This protocol describes a search for the pressure at which the lattice parameter c of FeNi (P4/mmm) equals 3.550 Å within 0.003 Å. All runs use PBE in CP2K. The runs can only be carried out at the following settings: 0, 5, 10 and 15 GPa.

We begin with 0 GPa, which yields 3.573 Å. Known from physics: pressure usually shortens the lattice parameters. With the current value too high, the search moves to 10 GPa and obtains 3.526 Å. A straight line through the two latest points gives about 4.9 GPa. We run the nearest available setting, 5 GPa, and get 3.548 Å. The target is reached within the tolerance after three runs, and the search is complete.